At which biaxial strain in the (001) plane does the volume per atom of HfSnO4 (Cmmm) reach 13.3 Å³, within 0.1 Å³? I ran PBE calculations in the unnamed plane-wave code to find out. The runs are limited to the following settings: 0, +1, +2 and +3 %.

Starting point 0 %, result 12.7 Å³.

The value so far is too low. Since stretching a crystal usually gives it more volume, the next run goes to +2 %, which gives 13.1 Å³.

A straight line through the last two runs reaches the target at about +3.0 %. The nearest available setting is +3 %, which gives 13.3 Å³.

This one is inside the tolerance, and the search ends with three runs.